## Finding the strain along [0001] under uniaxial stress that gives Sc (hcp) a chosen basal-plane Drude plasma energy

The question here is which strain along [0001] under uniaxial stress gives Sc (hcp) a basal-plane Drude plasma energy of 3.459 eV, to within 0.010 eV. Calculations with PBEsol, run in the unnamed code, are used to answer it. The possible settings for a run are limited to -4.5, -3, -1.5 and 0 %, so the answer has to be found among these values.

At 0 %, the starting point, the calculation gives 3.221 eV.

At the outer end of the range, the first run fell short of the target. This leaves one direction open, and the protocol continues with −1.5 %. The value obtained there is 3.304 eV.

From the last two results a linear estimate of −4.3 % follows. The nearest available setting to this is −4.5 %, which gives 3.454 eV.

The result lies close enough to the target of 3.459 eV, and the search stops after three runs.

The following table gathers the runs described so far, listed in the sequence in which they were performed.

```
strain (%)  basal-plane Drude plasma energy (eV)
0                                          3.221
−1.5                                       3.304
−4.5                                       3.454
```